The target is a lattice parameter a of 6.17 Å for B2TeS2 (I4_1md), within 0.01 Å. The corresponding pressure is located by a sequence of PBEsol calculations in CP2K. The set of settings at which runs are possible is limited to 0, 1.5, 3 and 4.5 GPa.

The search begins at 0 GPa, where the value is 6.21 Å.

The current value is too high. It is known that pressure usually shortens the lattice parameters. The search therefore moves to 1.5 GPa, which yields 6.17 Å. This meets the target: at 1.5 GPa the value is 6.17 Å, after two runs in total.